The question is at which biaxial strain in the (001) plane the density of ZnS (zinc blende) reaches 4.260 g/cm³, within 0.005 g/cm³. Calculations with PBEsol in Quantum ESPRESSO answer it. Calculations are available only at -1, 0, +1 and +2 %, so the answer must be chosen from these settings.

In the first run, at +1 %, the value obtained is 4.193 g/cm³.

It is known that stretching a crystal usually lowers its density. The present value is too low, so the search moves to −1 % and obtains 4.258 g/cm³. This meets the target of 4.260 g/cm³ within the tolerance, and no further runs are needed.